Tuning the minimum direct gap of GaAsP2Se6 (P2_1) by biaxial strain in the (100) plane

This section asks which biaxial strain in the (100) plane gives GaAsP2Se6 (P2_1) a minimum direct gap of 0.446 eV, within 0.007 eV, and answers it with LDA calculations in SIESTA 5.4.2. Before these calculations, the structures were relaxed with PBEsol. Calculations can be done at -2, -1, 0, +1 and +2 % and at no other setting.

A first calculation at 0 % yields 0.511 eV. The result exceeds the target, and a single run gives no direction. A second run at +2 % yields 0.593 eV.

The last two runs, joined by a straight line, point to about −1.6 %. At −2 %, the nearest setting available, the result is 0.446 eV. This is within the tolerance, and the search ends.

The table below lists every run described above, in the order in which it was made.

| strain (%) | minimum direct gap (eV) |
|---|---|
| 0 | 0.511 |
| 2 | 0.593 |
| −2 | 0.446 |